Task: pick out, from 10 films with (11-20) faces, one with a surface energy of 0.30 J/m² (within 0.07 J/m²). The surface energy comes from PET-OMAD-S runs in UPET, one crystal per run. From earlier calculations we have the mean nearest-neighbour distance of all candidates. The table lists them.

```
candidate	crystal structure	film	mean nearest-neighbour distance (Å)
NaLiCl2(11-20)	R-3m	7.5 Å	2.4449
Zr2Ti2C3N(11-20)	R-3m	7.9 Å	2.1154
SiC7(11-20)	P3m1	6.6 Å	1.5199
Al4CuIr(11-20)	R-3m	4.1 Å	2.4309
Ge2SnPb3C2(11-20)	P3m1	10.3 Å	2.4082
Mg4TeSe3(11-20)	R3m	10.8 Å	2.5548
VP(11-20)	NiAs type	12.4 Å	2.3326
CsLiS(11-20)	P6_3/mmc	8.5 Å	2.6003
AlTlAsP(11-20)	P3m1	10.3 Å	2.4491
Ga2SbAs(11-20)	P3m1	8.3 Å	2.4827
```

Among films with (11-20) faces, a larger mean nearest-neighbour distance mostly goes with a lower surface energy. We use this to choose the next candidate. Start with Ga2SbAs(11-20). The calculated surface energy is 0.47 J/m². Too high. The next candidate should have a larger mean nearest-neighbour distance. We take Mg4TeSe3(11-20) (2.5548 Å), which gives 0.41 J/m². That is too high. So we pick a crystal with a larger mean nearest-neighbour distance: CsLiS(11-20), whose mean nearest-neighbour distance is 2.6003 Å. It gives 0.32 J/m². This crystal meets the target of 0.30 J/m². The search is complete.